For Mg2CdFeO4 (P4/mmm), we look for the pressure at which the maximum atomic spin moment comes to 2.488 μB, allowing a deviation of 0.005 μB. Each run uses PBEsol in the unnamed code. Calculations are available only at the following settings: 0, 2.5, 5, 7.5 and 10 GPa.

Starting at 0 GPa, the calculation yields 2.592 μB.
Here the first result is too high, and it came from an extreme setting. That leaves settings on one side only. Taking 2.5 GPa next, we obtain 2.551 μB.
The linear estimate from the last two runs is about 6.3 GPa. Taking the nearest setting, 7.5 GPa, we find 2.506 μB.
Drawing a straight line through the last two points gives an estimate of about 9.5 GPa. We run the nearest setting, 10 GPa, and get 2.485 μB.
This is within the tolerance, so the search ends.